Determination of the strain along [010] under uniaxial stress at which WMoO6 (Amm2) attains a specified volume per atom

For WMoO6 (Amm2), the strain along [010] under uniaxial stress is to be found at which the volume per atom equals 14.68 Å³ within 0.01 Å³. Runs are made with PBE in VASP. No settings other than -1.5, 0, +1.5 and +3 % are available for runs.

The first run, at 0 %, gives 14.49 Å³.

So far the value is too low. It is known that stretching a crystal usually gives it more volume, and the search is therefore moved to +3 %, where 14.68 Å³ results. Agreement with the target within the tolerance is reached, and the search is closed, two runs having been made.